The minimum direct gap of WS2 (R3m) should come to 1.87 eV, give or take 0.01 eV. We vary the number of layers and compute the minimum direct gap with rSCAN in VASP. The structures were relaxed beforehand with PBE+D3(BJ). We can only run the calculations at 1, 2, 3 and 4 layers.

Starting at 2 layers yields 1.95 eV.

The value is too high, but the direction is not yet known. A second run at 3 layers gives 1.87 eV.

That is close enough to 1.87 eV. The search stops after two runs.